## Searching crystals of two elements for a wanted formation energy

We look among 10 crystals of two elements for one with a formation energy of -0.2237 eV/atom, within 0.0200 eV/atom. Each candidate is calculated separately with r2SCAN+SOC in the unnamed code.

The table below lists the volume per atom for each candidate, taken from earlier calculations.

| candidate | structure | volume per atom (Å³) |
|---|---|---|
| PtSn | NiAs type | 20.238 |
| Nb8Sn | I4/mmm | 18.464 |
| PtSb | NiAs type | 20.854 |
| ThBi | CsCl type | 30.451 |
| ThBi | NiAs type | 35.169 |
| Hf2Mo | I4/mmm | 19.764 |
| PtBi | NiAs type | 22.997 |
| ThCd2 | P6/mmm | 25.504 |
| PtAs | NiAs type | 17.761 |
| ThPb | CsCl type | 30.193 |

Among crystals of two elements, a larger volume per atom has so far mostly gone with a lower formation energy. This guides the choice of the next candidate.

Starting with ThBi (CsCl type), we find a formation energy of -0.6248 eV/atom.

As the value falls short of the target, the next candidate is chosen with a smaller volume per atom. This is PtSn (20.238 Å³), which yields -0.5683 eV/atom.

With the value too low, the next choice is PtAs, which has a smaller volume per atom of 17.761 Å³ and gives -0.2370 eV/atom.

The search ends here, since this is the crystal we wanted.